Here's the question: at which pressure does the lattice parameter a of AlN (wurtzite) reach 3.0754 Å, to within 0.0040 Å? We answer it with MEAM calculations in LAMMPS. Here the choice is fixed in advance: a run is possible at 0, 5, 10, 15 and 20 GPa and at no other setting.

Starting with 0 GPa, the result is 3.1124 Å.
We are too high at this point. The physics helps here: pressure usually shortens the lattice parameters. So we move to 10 GPa, and that gives 3.0729 Å.
Here the result is inside the tolerance, and the search is done after two runs.
An interpolation between the runs gives about 9.37 GPa as the setting for exactly 3.0754 Å.